Which biaxial strain in the (010) plane brings the volume per atom of LaNbPb2O6 (C2/m) to 15.96 Å³, within 0.01 Å³? Calculations with PBE in VASP 6.6.1 can answer this. The available settings are limited to -0.5, 0, +0.5 and +1 %, so the answer has to be taken from among these.

At +1 %, the calculation gives 16.06 Å³.
At this point the result is too high. It is known that stretching a crystal usually gives it more volume, so the search moves to +0.5 %. This gives 15.96 Å³.
This meets the target within the tolerance. The search is complete after two runs.